Which of 10 crystals with the bcc structure has a Drude plasma energy of 8.845 eV, within 0.200 eV? We answer this by calculating the Drude plasma energy of one candidate after another with r2SCAN in the unnamed plane-wave code. For each candidate, the volume per atom from earlier calculations is given below.

| candidate | volume per atom (Å³) |
|---|---|
| Lu | 29.565 |
| Hf | 22.165 |
| Ta | 18.042 |
| Sn | 26.841 |
| Re | 14.849 |
| Rh | 14.334 |
| Na | 37.653 |
| Zr | 22.881 |
| Li | 21.044 |
| Nb | 18.009 |

Earlier results for crystals with the bcc structure link a larger volume per atom to a lower Drude plasma energy in most cases, and the candidates are chosen accordingly.

The first candidate is Hf, with a calculated Drude plasma energy of 6.413 eV. Since the result falls short of the target, the next candidate has a smaller volume per atom. This is Re (14.849 Å³), which gives 11.144 eV. From the last two results, a linear estimate suggests a volume per atom of about 18.404 Å³. Among the remaining crystals, Ta (18.042 Å³) is closest, and its value is 8.859 eV. This crystal meets the target, and no further candidates are examined.